# SnSeS (single layer): setting the mean nearest-neighbour distance by changing the biaxial strain in its plane

For SnSeS (single layer), the biaxial strain in its plane is changed until the mean nearest-neighbour distance is 2.71 Å, within 0.01 Å. All runs are done with rev-vdW-DF2 in CP2K. Only the values -1.2, 0, +1.2 and +2.4 % can be sampled in the calculations.

The starting point is 0 %. It gives 2.68 Å. The last value was too low. It is known that stretching a crystal usually moves its atoms apart. This points to +2.4 % as the next setting. The run gave 2.71 Å. This meets the target of 2.71 Å within the tolerance. The search ends.